Task: among 9 crystals that contain mercury, find one with a formation energy of -0.408 eV/atom, within 0.020 eV/atom. Each candidate is calculated in turn with PBEsol in SIESTA.

The mean atomic mass of each candidate is already known:

```
candidate        structure  mean atomic mass (u)
CdHg3Te4             P-43m                   153
HgZnTe2               P3m1                   130
ZnHgSiSe4              I-4                    87
HgZnTe2              P-4m2                   130
Cd2Hg3Te2Se3           R3m                   132
CaHgBi        half-Heusler                   150
Ba2CoHgO4           P4/mmm                    75
Ga2HgS4                I-4                    67
Hg6TeSeS4             P3m1                   128
```

Among crystals that contain mercury, earlier results link mean atomic mass and formation energy. A higher mean atomic mass mostly means a higher formation energy. We pick candidates on that basis.

The calculation for CdHg3Te4 comes first. It gives a formation energy of -0.196 eV/atom.

Too high. Next is Cd2Hg3Te2Se3, whose mean atomic mass is lower (132 u). The result is -0.294 eV/atom.

Above the target. The next candidate, Hg6TeSeS4, has a lower mean atomic mass of 128 u. It gives -0.244 eV/atom.

The result for Hg6TeSeS4 moved away from the target. This goes against the rule of thumb. So the mean atomic mass is not all that counts. The search goes on. To bring the value down, a crystal with a lower mean atomic mass is chosen. This is ZnHgSiSe4 (87 u), which gives -0.414 eV/atom.

So this is the crystal we wanted. It meets -0.408 eV/atom.